Our goal: tune the biaxial strain in the (010) plane until the volume per atom of Zr2TiGeO8 (Cm) comes to 12.752 Å³, to within 0.030 Å³. Each run is an r2SCAN calculation done in VASP 6.6.1. The settings we can run are -3.6, -2.4, -1.2 and 0 %, and those are the only ones available to us.

A first run at 0 % gives 13.106 Å³.

Here the physics tells us where to go: stretching a crystal usually gives it more volume. Our value is too high, so we step to -1.2 % and get 12.921 Å³.

From the last two runs, a linear estimate says about -2.3 %. We go to -2.4 %, as close as we can get, and the result is 12.738 Å³.

Close enough, so no further runs are needed.